**Target density of TaAl3 (I4/mmm): search over the strain along [110] under uniaxial stress**

The aim is to find the strain along [110] under uniaxial stress at which the density of TaAl3 (I4/mmm) reaches 6.753 g/cm³ within 0.009 g/cm³. Each run uses PET-OMat-S in UPET 0.3.1. Only the settings -2, -1, 0, +1 and +2 % are available for calculation.

A first calculation at -2 % gives 6.892 g/cm³.

The search has so far given a value that is too high. We used the fact that stretching a crystal usually lowers its density to choose the next setting. That setting is -1 %. The result is 6.844 g/cm³.

A linear estimate gives about +0.9 %. The nearest setting that can be used is +1 %. It gives 6.751 g/cm³.

This is within the tolerance. The search is complete.